**MgZnSeS (P3m1): setting the Young's modulus by share of Zn replaced by Cd**

We want to know at what share of Zn replaced by Cd the Young's modulus of MgZnSeS (P3m1) comes to 47.7 GPa, give or take 0.6 GPa. To find out, we run PBEsol in the unnamed code. The available settings are 0, 33.3, 66.7 and 100 %. Nothing in between can be computed.

Our starting point is 0 %, with a result of 56.1 GPa.

The first run used the setting at one end of the range, and its result was already too high. That leaves only the settings on one side, so the next run uses 66.7 %, which gives 47.7 GPa. That falls within the tolerance, so the search is finished.